Finding the share of N replaced by C that gives ScN (rock salt) its wanted mean nearest-neighbour distance

This search asks at which share of N replaced by C ScN (rock salt) reaches a mean nearest-neighbour distance of 2.33 Å, within 0.01 Å. The unnamed code with r2SCAN+D3(BJ) supplies the values. Only the settings 0, 25, 50, 75 and 100 % are available for a run, and the search stays within them.

At 50 %, the first calculation yields 2.28 Å. The value is too low, but one run cannot tell us the direction. So we try 0 % and obtain 2.24 Å. We reverse direction, because the last step increased the distance to the target. At 100 % we get 2.33 Å. With this value inside the tolerance, no further run is needed.